We want the band gap of MoS2 (P6_3/mmc) at 0.801 eV, within 0.008 eV. Calculations with r2SCAN in GPAW tell us which biaxial strain in the (11-20) plane achieves this. The structures come from an earlier relaxation with PBE+D3(BJ). The answer has to come from a fixed set of settings, because runs are possible only at -1, 0, +1 and +2 %.

The first run, at +1 %, gives 0.916 eV. That is too high, and one run does not show which way to go, so we try 0 %. It gives 0.868 eV. We fit a straight line to the last two runs and read off about -1.4 %. The run at -1 %, nearest to that, gives 0.806 eV. That value lies close enough to the target, 0.801 eV, and we stop after three runs.